**Searching sheets that contain bromine for a target maximum atomic spin moment**

We sought to identify which of 10 sheets that contain bromine has a maximum atomic spin moment of 3.620 μB, to within 0.100 μB, by calculating the maximum atomic spin moment of one candidate at a time with PBEsol in Quantum ESPRESSO.

Earlier calculations provide the density of states near the Fermi level of each candidate. These are collected in the following table.

```
candidate  DOS within 0.2 eV of the Fermi level (states/eV per atom)
MgFeBr3Cl                                                       0.71
MgCuBr3Cl                                                       0.44
FeRuBr6                                                         1.16
Ti2Br3Cl3                                                       0.45
CoPtBr4                                                         1.21
VFeBr6                                                          1.49
FeNiBr4                                                         0.76
CoPdBr4                                                         1.41
CoBr2                                                           1.69
NiCuBr4                                                         0.73
```

In previous work on sheets that contain bromine, crystals with a higher density of states near the Fermi level were found for the most part to have a larger maximum atomic spin moment. This observation informed the order in which candidates were examined.

1. The initial candidate was Ti2Br3Cl3, whose maximum atomic spin moment came out at 0.734 μB.
2. With the result below the target, the search moved to VFeBr6, whose density of states near the Fermi level is higher at 1.49 states/eV per atom, and obtained 3.618 μB.

As the value lies within the tolerance, this is the crystal sought, found after two runs.